**Which of the crystals that contain chlorine has the wanted refractive index**

The task is to find, among 11 crystals that contain chlorine, one whose refractive index is 1.79, within 0.02. I calculate candidates one by one with r2SCAN in the unnamed plane-wave code.

Earlier calculations give the band gap for each candidate, listed below.

```
candidate           band gap (eV)
CsKAgSbCl6 (F-43m)            1.6
CaCl2 (Pnma)                  5.7
Li4BrCl3 (Pm-3m)              6.8
Ag4Br3Cl (P-43m)              1.6
Cs2PtCl4 (P4/mmm)             2.4
Ba4I2BrClF4 (I4mm)            5.0
AuCl (I4_1/amd)               2.2
Cs4Sn4BrCl11 (Pm)             3.4
Li4Br3Cl (Pm-3m)              6.2
AgCl (Cmcm)                   1.0
Au2BrCl (I4_1md)              2.3
```

Among crystals that contain chlorine, a larger band gap mostly goes with a lower refractive index, according to earlier results. That guides which candidate I try.

For AuCl, the first candidate, the refractive index comes out at 2.19. That is too high, so I take a crystal with a larger band gap next: Li4Br3Cl, whose band gap is 6.2 eV. It gives 1.76. The linear estimate from the last two results points to a band gap of about 5.9 eV. CaCl2 is nearest among those left, with 5.7 eV, and comes out at 1.78. It falls within the tolerance, so this crystal is the one, found after three runs.